Problem: determine the pressure that gives Li2AuSn (F-43m) a linear thermal expansion coefficient at 300 K of 11 ×10⁻⁶/K ± 1 ×10⁻⁶/K. Method: PBEsol, as run in VASP. Only the settings 0, 4, 8 and 16 GPa can be computed.

At 0 GPa, the starting point, the result is 20 ×10⁻⁶/K. An extreme setting was used first, and the value it produced is above the target. Because no setting lies further out, the search proceeds inward to 4 GPa, which gives 15 ×10⁻⁶/K.

A straight line through the last two runs reaches the target at about 7.2 GPa. The nearest available setting is 8 GPa, which gives 12 ×10⁻⁶/K. This is within the tolerance, so the search ends.